**Matching a chosen density within crystals that contain carbon**

A density of 2.6 g/cm³, to within 0.1 g/cm³, is wanted from among 12 crystals that contain carbon. The density is worked out in the unnamed code with HSE06+D3(BJ), one crystal at a time. The mean atomic mass of each candidate is already known and is listed below.

```
candidate             mean atomic mass (u)
HgH4C3NF2 (P-1)                         27
SnH9C3I (P2_1/m)                        21
SeCO (R3m)                              36
Se3C4N5 (P-1)                           30
H3C4S (P2_1/c)                          10
PH20C20S12O4F6 (P-1)                    14
PH2C8OF3 (P-1)                          13
AgCNO (P2_1/m)                          37
HSeC2 (C2/c)                            26
H3C4O (P2_1/c)                           8
C4S3Cl4 (P-1)                           26
CuH12C4N20Cl2 (P4nc)                    12
```

For crystals that contain carbon, earlier results link a higher mean atomic mass with a higher density in most cases. That trend steers the choice of candidate.

The first candidate is Se3C4N5, with a density of 3.4 g/cm³. Above the target, so the search moves to a lower mean atomic mass. SnH9C3I, with 21 u, gives 2.6 g/cm³. That result meets the target of 2.6 g/cm³, and the search stops after two runs.